### Finding a prescribed minimum direct gap within crystals of space group Fm-3m that contain fluorine

Using PBEsol in VASP, we calculate the minimum direct gap of one candidate after another from 12 crystals of space group Fm-3m that contain fluorine until one comes within 0.20 eV of 6.16 eV.

Previous calculations provide the formation energy of each candidate, and the table below gathers them together.

```
candidate    formation energy (eV/atom)
Cs2NaInF6                        -2.771
Ag2SiF6                          -2.173
K2SnF6                           -2.715
NaBiF6                           -2.164
Cs2PdF6                          -2.174
GaInTl2F6                        -2.079
KNa2TlF6                         -2.202
Cs2GeF6                          -2.816
Na6Te2ClO8F                      -1.601
YF3                              -3.882
Cs2InAgF6                        -2.377
Na6S2ClO8F                       -2.001
```

Within crystals of space group Fm-3m that contain fluorine, earlier calculations suggest that a higher formation energy usually comes with a smaller minimum direct gap. That tendency guides which candidate is tried next.

1. We start with Ag2SiF6. Its minimum direct gap is 2.53 eV.
2. The result is below the target. We therefore move to a lower formation energy and take YF3 (-3.882 eV/atom), which gives 6.16 eV.

The result fits the target, so this is the crystal in question. In all, two runs were made.